This search looked for the thickness of a film with (110) faces that brought the electron affinity of AlAs (zinc blende) to 4.61 eV, with a tolerance of 0.02 eV, using PBEsol in VASP. Runs were possible only at the following settings: 6, 10, 14.1 and 18.1 Å.

At 10 Å, the first run gave 4.66 eV. The result was too high. With only one point, the direction was unknown, so 14.1 Å was tried next, and it gave 4.61 eV. The result lay close enough to the target of 4.61 eV, so the search stopped here.